Target: an in-plane stress of -5.3 GPa ± 0.5 GPa for ZrTiPb2O6 (R3m). Setting varied: biaxial strain in the (0001) plane. Method: LDA in CP2K. Runs are available only at -1.6, -0.8, +0.8 and +1.6 %.

Run 1 at +1.6 %: 4.8 GPa. The result so far is too high. Since more stretching needs more tensile stress, the next run uses +0.8 %, which gives 2.4 GPa. The last two results, joined by a straight line, point to about -1.77 %. We run the nearest available setting, -1.6 %, and obtain -5.1 GPa. This meets the target of -5.3 GPa within the allowed deviation. No further runs are needed.

The following table gives every run in the sequence in which it was carried out.

```
strain (%),in-plane stress (GPa)
1.6,4.8
0.8,2.4
-1.6,-5.1
```